Zn4TeSeS2 (P3m1): finding the strain along [0001] under uniaxial stress that gives the wanted volume per atom

This report tracks a search: we vary the strain along [0001] under uniaxial stress for Zn4TeSeS2 (P3m1) until its volume per atom reaches 22.617 Å³ within 0.020 Å³, calculating with r2SCAN in VASP 6.6.1. At present the workflow accepts just the settings -2, -1, 0, +1 and +2 %.

At 0 %, the first calculation yields 22.502 Å³. The last run leaves the value too low. It is known that stretching a crystal usually gives it more volume. Accordingly, the next run takes +1 %, giving 22.627 Å³. The result matches 22.617 Å³ within the tolerance, and the search stops after two runs. If we interpolate between the runs, exactly 22.617 Å³ falls at about +0.92 %.